Which of 11 sheets that contain niobium has a work function of 7.6 eV, within 0.1 eV? Work function is calculated for one candidate at a time with LDA in GPAW.

Table: mean nearest-neighbour distance per candidate, from earlier calculations.

```
candidate  mean nearest-neighbour distance (Å)
Nb3I8                                    2.780
TaNbPdTe6                                2.677
Nb3Br8                                   2.582
TaNbPdS6                                 2.374
NbWMoS6                                  2.384
NbWS4                                    2.394
NbO2                                     2.042
Nb3Cl8                                   2.433
NbVS4                                    2.351
NbVO4                                    1.930
NbWTe2S2                                 2.498
```

For sheets that contain niobium, earlier results indicate that the work function is mostly smaller where the mean nearest-neighbour distance is larger. Candidates are selected accordingly.

Nb3Br8 is calculated first. Result: 4.5 eV. Below target. A candidate with a smaller mean nearest-neighbour distance is taken: NbVO4, mean nearest-neighbour distance = 1.930 Å, giving 7.6 eV. The result matches 7.6 eV, so this crystal is the one sought. The search ends after two runs.